At what biaxial strain in the plane normal to [001] does Os (hcp) reach a volume per atom of 14.37 Å³, to within 0.04 Å³? To find out, we run PBE calculations in the unnamed code at several settings. You can choose from -0.43, 0, +0.43 and +2.97 %. Other settings cannot be run.

To begin, we calculate at +2.97 %. The result is 14.90 Å³.
Running +0.43 % next gives 14.37 Å³. This setting was chosen because the value was too high and stretching a crystal usually gives it more volume.
That is close enough to 14.37 Å³, and the search ends after two runs.